Using VASP with PBEsol, the search determines the thickness of a film with (110) faces at which the surface energy of WGe2 (I4/mmm) equals 1.94 J/m², within a tolerance of 0.01 J/m². No runs can be made between the listed settings, which are 4.7, 7, 9.4 and 11.7 Å.

The search begins at 7 Å, where the calculation gives 1.90 J/m². The value lies below the target. Since one run alone does not reveal the direction, a second run is made at 11.7 Å, which gives 1.94 J/m². Since the result falls inside the tolerance, the search is complete after two runs.